The question here is at which share of Se replaced by S the lattice parameter a of As2Se3 (single layer) reaches 4.256 Å, within 0.006 Å. Calculations with MACE-MPA-0 in MACE are used to answer it. The available settings are limited to 33.3, 50, 83.3 and 100 %, and no runs are possible between or beyond them.

Starting at 50 %, the calculation gives 4.275 Å. The value is above the target. With only one run it is not yet clear which direction lowers it, so the next run is at 33.3 %, which gives 4.258 Å. With this result inside the tolerance, the search for 4.256 Å is complete after two runs.